Target: an electron affinity of 2.419 eV (within 0.030 eV) for AlBN2 (P3m1). The thickness of a film with (11-20) faces is varied and each setting is calculated with PBE+D4 in VASP. The answer is limited to the computed settings, which are 4.3, 5.7, 7.1 and 8.6 Å.

The search begins at 7.1 Å with a result of 2.508 eV. The value is above the target. With one point the direction is unknown, so the next run is at 5.7 Å, giving 2.736 eV. Wrong direction: the next run is at 8.6 Å, on the other side, giving 2.433 eV. This is within the tolerance of the target, and the search ends after three runs.